Given 11 crystals that contain samarium, we look for one whose maximum zone-centre phonon frequency without LO shift equals 701 cm⁻¹ within 20 cm⁻¹, calculating candidates one by one with PET-OMat-S in UPET 0.3.1. From earlier calculations, the candidates have the following volume per atom:

| candidate | structure | volume per atom (Å³) |
|---|---|---|
| SmAuO3 | cubic perovskite | 14.1 |
| Sm2NiSnO6 | P4/mmm | 12.7 |
| Sm2AgAuSb4 | P-4m2 | 25.2 |
| LaSmSb2Te2 | P4mm | 30.4 |
| NaSmNi4Si2 | P-6m2 | 16.9 |
| NaSmS2 | P4/mmm | 23.1 |
| LaSm | R-3m | 35.4 |
| Sm2CuS4 | I4/mmm | 20.9 |
| LaSmCrGa6 | F-43m | 19.8 |
| SmInRh2Bi | I4mm | 23.0 |
| SmBiTe | P4/nmm | 31.3 |

The choice is guided by a trend seen in earlier results for crystals that contain samarium: a larger volume per atom mostly comes with a lower maximum zone-centre phonon frequency without LO shift.

Start with Sm2AgAuSb4. The result is 146 cm⁻¹. This is too low, so a crystal with a smaller volume per atom is tried next: Sm2NiSnO6, whose volume per atom is 12.7 Å³. It gives 830 cm⁻¹. A straight line through the last two results puts the target at a volume per atom of about 15.1 Å³. Of the remaining candidates, SmAuO3 comes nearest (14.1 Å³). It gives 691 cm⁻¹. The search therefore ends with this crystal.